To answer at which share of Sn replaced by Zr the lattice parameter b of GeSn3O8 (P2/m) reaches 3.1891 Å within 0.0020 Å, runs with SevenNet-l3i5 in SevenNet are carried out. Within this work, runs are possible at 0, 33.3, 66.7 and 100 % and at no other settings.

With 100 % as the first setting, the result is 3.2136 Å.

A value that is too high at an end of the range leaves just one direction to go. So the search moves to 33.3 %. This run gives 3.1778 Å.

The last two runs, joined by a straight line, place the target at about 54 %. At 66.7 %, the nearest setting to that, the result is 3.1900 Å.

The tolerance is satisfied at this point, which concludes the search.